### Worked example: choosing among crystals of two elements by density

Which of 13 crystals of two elements has a density of 6.060 g/cm³, to within 0.400 g/cm³? We calculate the density for one candidate at a time, using PW91 in VASP. Before any calculation, the mean atomic mass of all candidates is known. It is listed below.

```
candidate  structure  mean atomic mass (u)
TaGe2         P6_222                108.74
Al2Ru         P4/mmm                 51.68
Mn3Ir       P6_3/mmc                 89.26
ZrO2        P4_2/nmc                 41.07
ScB2          P6/mmm                 22.19
NbC        rock salt                 52.46
SiGe            R-3m                 50.36
HfN        rock salt                 96.25
NiGe            Pnma                 65.66
Li2Au            R3m                 70.28
Si2Sn          P-3m1                 58.29
OsS2          rutile                 84.78
WO3           P4/nmm                 57.96
```

Among crystals of two elements, earlier results show that a higher mean atomic mass mostly goes with a higher density. This trend helps us decide which candidate to try next. We start with OsS2, for which the calculation gives 7.920 g/cm³. Since the result is too high, we choose NiGe, whose mean atomic mass of 65.66 u is lower. The calculation gives 7.882 g/cm³. The value lies above the target, so the next candidate should have a lower mean atomic mass. We take NbC, with 52.46 u, and obtain 7.588 g/cm³. We are above the target and therefore move to a lower mean atomic mass. For ZrO2, at 41.07 u, we find 5.920 g/cm³. The result meets the condition, so this is the crystal sought, found after four runs.